Searching crystals that contain iodine for a given formation energy

Which of these 13 crystals that contain iodine has a formation energy of -0.890 eV/atom, within 0.060 eV/atom? We find out by calculating formation energy for one candidate after another with r2SCAN in GPAW 26.7.0. Let's start from what we have: the mean nearest-neighbour distance of every candidate, known from earlier calculations.

```
candidate           mean nearest-neighbour distance (Å)
CsPbI2Br (Pmmm)                                   3.319
Rb2SnI4BrCl (I4mm)                                2.995
ScP2S4I (P4/mmm)                                  2.426
Cu2HgI4 (I-42m)                                   2.661
Cs2SnI4BrCl (I4mm)                                3.024
Cs2IBr (Heusler)                                  3.885
Y3C2I (P-3m1)                                     2.611
Ca3H2I4 (I4/mmm)                                  2.649
CsSnI2Br (Pmmm)                                   3.268
MgZnPI (Pmm2)                                     2.478
Rb2IBr (P4/mmm)                                   3.595
CsPbIF2 (P4/mmm)                                  2.863
TlGeI3 (R3m)                                      2.892
```

For crystals that contain iodine, a larger mean nearest-neighbour distance has mostly gone with a lower formation energy in earlier results, so that's a useful guide here.

We start with Ca3H2I4, and its formation energy comes out at -1.365 eV/atom. Since the result is below the target, we pick ScP2S4I with its smaller mean nearest-neighbour distance of 2.426 Å. That gives -0.523 eV/atom. Fitting a straight line through the last two results, we'd want a mean nearest-neighbour distance of roughly 2.523 Å. MgZnPI comes closest among the rest at 2.478 Å. It gives -0.698 eV/atom. The value being too high, the search turns to Y3C2I, which has a larger mean nearest-neighbour distance (2.611 Å). Its calculated value is -0.914 eV/atom. This one meets the target of -0.890 eV/atom within the tolerance, which makes it the crystal we were after.